At what biaxial strain in the (001) plane does CuPb2TeO6 (I4/m) have a band gap of 0.90 eV, within 0.02 eV? Calculations with r2SCAN in VASP answer this. Calculations are available only at the following settings: -1, 0, +1 and +2 %.

At 0 %, the starting point, the result is 1.02 eV. The result exceeds the target. To find the direction, a second run follows at +2 % and yields 0.62 eV. On a straight line through the previous two results the target falls at about +0.6 %. Running at +1 %, the nearest setting, gives 0.89 eV. That result meets the target of 0.90 eV within the tolerance, so no further runs are needed.